For 12 crystals of space group Imm2, the minimum direct gap is calculated with GLLB-SC in GPAW, candidate by candidate, until one reaches 2.653 eV within 0.070 eV. These calculations start from structures relaxed with another method, PBEsol. Already known for every candidate is the mean atomic mass, listed here:

| candidate | mean atomic mass (u) |
|---|---|
| Al2InSb3 | 89.0 |
| Al2InAs3 | 65.6 |
| Mg3Te2Se | 67.8 |
| Al2InP3 | 43.6 |
| Zn2HgSeS2 | 79.1 |
| ZnCd2S3 | 64.4 |
| Ga2InP3 | 57.9 |
| YScInN3 | 48.5 |
| MgPb2TeSe2 | 120.7 |
| Mg2HgTe2Se | 97.2 |
| GaIn4P5 | 68.4 |
| Ga3As2P | 65.0 |

In crystals of space group Imm2, the minimum direct gap is mostly smaller when the mean atomic mass is higher, as earlier results show. The search uses this trend to pick candidates.

1. For Ga3As2P, the first candidate, the result is 1.635 eV.
2. Too low. The next candidate, Al2InP3, has a lower mean atomic mass of 43.6 u and gives 2.797 eV.
3. The linear estimate from the last two results is a mean atomic mass of about 46.3 u. The closest remaining candidate is YScInN3, with 48.5 u. It gives 3.216 eV.
4. The result for YScInN3 moved away from the target, against the rule of thumb, so mean atomic mass is not all that counts. The search continues. Since the value is above the target, a crystal with a higher mean atomic mass is chosen next. This is ZnCd2S3, at 64.4 u, and it gives 2.629 eV.

With this value inside the tolerance, the crystal is the one sought, and the workflow finishes after four runs.